This section describes a search for the pressure at which the calculated mean nearest-neighbour distance of BaSrZr2O6 (Imm2) equals 2.14 Å within 0.01 Å. All runs used r2SCAN+rVV10 as implemented in VASP. Runs are available at 0, 4, 8 and 16 GPa and at no other settings.

The initial setting of 0 GPa results in 2.20 Å. Because pressure usually brings the atoms closer together, a result that is too high points towards 4 GPa. The calculation at that setting gives 2.18 Å. The change is in the correct direction but too small. A run at 8 GPa, further along, gives 2.16 Å. This moves towards the target but does not reach it. Continuing in the same direction to 16 GPa yields 2.14 Å. As this falls within the tolerance, the search stops, having taken four runs in total.